Task: find the pressure at which the mean nearest-neighbour distance of Si13Ge (Cm) reached 2.3552 Å, within 0.0007 Å. Calculations were run with PET-OMat-S in UPET. Runs were possible only at 0, 0.5, 1 and 1.5 GPa.

First run at 0.5 GPa: 2.3639 Å. So far the result was too high. It is known that pressure usually brings the atoms closer together. On that basis 1.5 GPa was chosen next. It gave 2.3552 Å. This result was close enough to the target of 2.3552 Å, within the tolerance, and the search was finished.